Among 13 crystals that contain selenium, we look for one with a minimum direct gap of 2.5 eV, within 0.1 eV, calculating the minimum direct gap with PBE0@PBE in GPAW 26.7.0 for one candidate at a time. We used structures that had previously been relaxed with PBE. The table below gives the mean atomic mass of each candidate, which is known beforehand.

<table>
<tr><th>candidate</th><th>mean atomic mass (u)</th></tr>
<tr><td>ZnBeCd2Se4 (Pm)</td><td>76.9</td></tr>
<tr><td>Zn3CdSeS3 (Cm)</td><td>60.5</td></tr>
<tr><td>LiYSeO (P3m1)</td><td>47.7</td></tr>
<tr><td>In2CdSe4 (I-4)</td><td>94.0</td></tr>
<tr><td>Y4MgZnSe8 (F-43m)</td><td>76.9</td></tr>
<tr><td>Zn2BeSeS2 (P3m1)</td><td>47.1</td></tr>
<tr><td>Cd5Te2Se3 (Imm2)</td><td>105.4</td></tr>
<tr><td>ZrPbSeO2 (P4mm)</td><td>81.9</td></tr>
<tr><td>PbSe (rock salt)</td><td>143.1</td></tr>
<tr><td>Mg3TeSeS (P3m1)</td><td>51.9</td></tr>
<tr><td>GaTlTeSe (C2)</td><td>120.2</td></tr>
<tr><td>LaTa2AlSe8 (C2)</td><td>96.6</td></tr>
<tr><td>WSe3 (P4/ncc)</td><td>105.2</td></tr>
</table>

We are guided by earlier results for crystals that contain selenium, in which a higher mean atomic mass mostly came with a smaller minimum direct gap.

The first candidate is Cd5Te2Se3, with a minimum direct gap of 1.6 eV. This is too low, so we turn to a crystal with a lower mean atomic mass: ZnBeCd2Se4, whose mean atomic mass is 76.9 u. It gives 2.5 eV. That result lies within the tolerance, which makes this crystal the one sought. The search took two runs in total.